## Locating the share of Se replaced by S at which CdSe (wurtzite) attains a given Debye temperature

At what share of Se replaced by S does the Debye temperature of CdSe (wurtzite) reach 183 K, within 2 K? We answer this with PET-OMAD-S calculations in UPET 0.3.1. Runs are limited to 0, 25, 50, 75 and 100 %, and no intermediate settings are available.

Starting at 50 %, we obtain 193 K. The value exceeds the target. Since one run alone does not indicate the direction, we try 100 % next and obtain 213 K.

From the last two runs, a linear estimate puts the target at roughly 25 %. The run at 25 %, the nearest available setting, gives 183 K. This value, 183 K at 25 %, meets the target of 183 K, so three runs were sufficient.